Among 9 crystals of space group R32, which one has a maximum zone-centre phonon frequency without LO shift of 219.0 cm⁻¹, to within 20.0 cm⁻¹? Candidates are calculated one after the other with HSE06 in the unnamed plane-wave code. The following table gives the volume per atom of each candidate, taken from previous calculations.

| candidate | volume per atom (Å³) |
|---|---|
| TaMo2N3 | 10.1 |
| Au5Sn | 18.4 |
| Al5Mo | 15.2 |
| Ta2VN3 | 10.0 |
| Al2W3Mo3 | 15.1 |
| Pd3Se2 | 18.8 |
| Pd5Sn | 15.6 |
| Ni5Sn | 11.9 |
| Ag5Sn | 18.6 |

For crystals of space group R32, previous results indicate that the maximum zone-centre phonon frequency without LO shift is mostly lower where the volume per atom is larger. The next candidate is chosen on this basis. Starting with Ta2VN3, the result obtained is 654.8 cm⁻¹. As the result is too high, a candidate with a larger volume per atom is taken next. For Au5Sn (18.4 Å³), the calculation gives 130.5 cm⁻¹. This is too low, so a crystal with a smaller volume per atom is chosen next: Pd5Sn, with a volume per atom of 15.6 Å³. It gives 201.5 cm⁻¹. This is the crystal that was sought, and the search concludes here.